**Which thickness of a film with (11-20) faces gives ZnHgO2 (P3m1) the electron affinity we want?**

I want the electron affinity of ZnHgO2 (P3m1) to come to 5.001 eV, within 0.040 eV, and I search for the thickness of a film with (11-20) faces that achieves this with PBEsol calculations in ABINIT. For this exercise, runs are possible at 5, 6.7, 8.3 and 10 Å only.

I begin with 5 Å, which yields 4.622 eV. Too low on the first run, at a setting that cannot be pushed further: so the remaining candidates all lie on one side. The next run uses 8.3 Å and gives 5.231 eV. The target lies between the results at 5 Å and 8.3 Å, so I try 6.7 Å, which lies between them. It gives 5.002 eV. This is within the tolerance of the target, so I stop here after three runs.